You wanted to know what biaxial strain in the (0001) plane brings the minimum direct gap of Si (P6_3/mmc) to 1.341 eV, give or take 0.020 eV. I ran PBEsol calculations in ABINIT to find out. The set-up only allows runs at -2.25, -1.5, -0.75 and 0 %, so I can't check any intermediate values.

To begin with I did a run at 0 % and got 0.963 eV. The first run used a setting at one end of the range, and its result was too low. That leaves only the settings on one side, so I tried -0.75 % next, which gave 1.094 eV. Going by a straight line through the two most recent runs, the target should lie near -2.16 %. I used the nearest available setting, -2.25 %, which gave 1.351 eV. That falls within the tolerance, so no further runs were needed.

All the runs are set out below in chronological order.

```
strain (%)	minimum direct gap (eV)
0	0.963
-0.75	1.094
-2.25	1.351
```